The volume per atom of HfNb3Si4 (Pmmm) should reach 15.312 Å³, within 0.070 Å³. The pressure needed for this is found from PBEsol calculations in VASP 6.6.1. Calculations are available only at the following settings: 0, 4, 8, 12 and 16 GPa.

Starting at 4 GPa, the value comes out as 15.428 Å³.

The value so far is too high. Since pressure lowers the volume per atom, the next run uses 8 GPa, which gives 15.100 Å³. The search ends without a setting that meets the target. The settings 4 GPa and 8 GPa are adjacent, and their results enclose 15.312 Å³, yet both lie outside the tolerance. Of the two, 4 GPa comes closest with 15.428 Å³. Interpolating linearly gives about 5.4 GPa.